For LiCl (rock salt), the question is which share of Cl replaced by Br gives a lattice parameter a of 5.0959 Å, to within 0.0200 Å. It is answered with PBEsol calculations in SIESTA 5.4.2. Only the following settings can be calculated: 0, 25, 50, 75 and 100 %.

Starting at 75 % gives 5.3605 Å.

This is too high, and one run does not show which way to move, so a second run is made at 100 %. It gives 5.4355 Å.

Reversing direction, the next run at 25 % returns 5.1837 Å.

That moved towards the target but fell short. Going further, to 0 %, gives 5.0852 Å.

This is within the tolerance, so the search ends.

An exact value of 5.0959 Å would lie at roughly 2.7 %, interpolated between runs.